For Ge3N4 (P6_3/m), find the biaxial strain in the (0001) plane at which the minimum direct gap comes to 1.91 eV within 0.04 eV. Each run is a calculation with r2SCAN in VASP. The crystal structures were relaxed beforehand with another method, PBEsol. Only the following settings are available: -1.2, 0, +1.2 and +2.4 %.

A first calculation at 0 % yields 2.51 eV. Too high so far. A second run at -1.2 %, needed to see the direction, gives 2.74 eV. A straight line through the last two runs reaches the target at about +3.1 %. The nearest available setting is +2.4 %, which gives 1.91 eV. Here the result meets the target of 1.91 eV within the tolerance, and the search is finished.